Finding the biaxial strain in the (0001) plane that gives ScInN2 (R-3m) a target electronic permittivity

At which biaxial strain in the (0001) plane does the electronic permittivity of ScInN2 (R-3m) come to 10.01, within 0.01? To answer this, PBE calculations are run in VASP at several settings. The set of settings for which runs can be carried out is fixed to -0.5, 0, +0.5 and +1 %.

The first run, at 0 %, gives 9.97. The value is too low. Since one run alone does not tell which direction raises it, a second run follows at −0.5 %, giving 9.92. From the last two runs, a linear estimate puts the target at about +0.40 %. The run is made at +0.5 %, the nearest available setting, and gives 10.03. At this point the search stops with no match. The results for 0 % and +0.5 % enclose the target of 10.01, but both lie outside the tolerance, and no setting exists between them. The closest result belongs to +0.5 %, which gives 10.03. A straight line through the two results meets the target at about +0.33 %.